# Setting pressure so that Ba2NbBiO6 (Amm2) has the wanted mean nearest-neighbour distance

Target: a mean nearest-neighbour distance of 2.1494 Å for Ba2NbBiO6 (Amm2), with a tolerance of 0.0010 Å. The setting to vary is the pressure, and the calculations use MACE-MPA-0 in MACE 0.3.16. The settings available for the runs are 0, 2.5, 5 and 7.5 GPa, and no others.

At 0 GPa, the first result is 2.1660 Å.
Our value is too high, and pressure usually brings the atoms closer together. The search therefore moves to 2.5 GPa, where we get 2.1591 Å.
A straight line through the last two runs reaches the target at about 6.0 GPa. The nearest available setting is 5 GPa, which gives 2.1526 Å.
The value moved toward the target without reaching it, so we continue to 7.5 GPa and get 2.1471 Å.
No setting meets the tolerance. The target 2.1494 Å falls between 5 GPa and 7.5 GPa, two neighbouring settings, and the closer of the two is 7.5 GPa at 2.1471 Å. Interpolating linearly between them gives about 6.5 GPa.